The task is to pick out, from 11 crystals that contain scandium, one that has a bulk modulus of 34.6 GPa within 6.0 GPa. We calculate the bulk modulus for a single candidate at a time with PET-OMAD-S, run in UPET. We can draw on earlier calculations here, since they give the volume per atom of every candidate. The table that follows summarizes them.

```
candidate,volume per atom (Å³)
CaSc2Sn2 (P4mm),33.642
Y2Sc6AlInN10 (P1),11.687
ScInN2 (R3m),14.819
YScB4N6 (Cm),8.089
ScVSiGe (P2_1),15.547
YSc2InN4 (Cmme),12.321
Y2Sc3N5 (R-3m),12.377
Li2ScTaTe4 (P2/m),23.148
Sc2Al3Ga3N8 (Pm),11.708
Sr2ScVO6 (P4/mmm),12.193
ScTaIn2As2 (F222),18.855
```

Earlier results for crystals that contain scandium show that those with a larger volume per atom mostly have a lower bulk modulus, and we can use this to guide our choice. To get started, we calculate Sr2ScVO6 and obtain 155.6 GPa. The result is too high. Following our rule, we turn to Li2ScTaTe4, which has a larger volume per atom of 23.148 Å³, and obtain 44.0 GPa. To bring the value down toward the target, we pick a crystal with a larger volume per atom, namely CaSc2Sn2 with 33.642 Å³. It yields 31.2 GPa. This crystal therefore meets the target of 34.6 GPa within the tolerance, and the search stops after three runs.